The target is a volume per atom of 11.77 Å³ ± 0.01 Å³ for InGaZnO4 (R3m). The biaxial strain in the (10-10) plane is varied, and each setting is evaluated with r2SCAN in VASP. Runs can be carried out at -1, -0.5, 0, +0.5 and +1 % and at no other settings.

Starting at 0 % gave 11.72 Å³. As the result is too low and stretching a crystal usually gives it more volume, the search was moved accordingly. With +1 %, 11.83 Å³ was obtained. A linear estimate from the last two results places the target near +0.45 %. The closest available setting is +0.5 %, which gave 11.78 Å³. This lies within the tolerance, and the search was completed.

The sequence of runs is reproduced in the table that follows.

```
strain (%)  volume per atom (Å³)
0                          11.72
1                          11.83
0.5                        11.78
```